Calculations with PET-OMat-S, performed in UPET, are used to locate the strain along [111] under uniaxial stress at which BP (zinc blende) has a volume per atom of 11.93 Å³, within 0.03 Å³. Within this study, a crystal can be computed at -1.5, 0, +1.5 and +3 % only.

Starting at −1.5 % gives a value of 11.60 Å³.
It is well established that stretching a crystal usually gives it more volume. As the current result was too low, the setting +1.5 % was the sensible next choice, and it returned 11.88 Å³.
Direction correct, distance too short: the next run goes on to +3 % and gives 12.03 Å³.
The search ended without a match. The target of 11.93 Å³ falls between the results for the adjacent settings +1.5 % and +3 %, but both miss it by more than the tolerance allows. The nearest result came from +1.5 %, with 11.88 Å³. Interpolating linearly between the two suggests the target would be reached at about +2.0 %.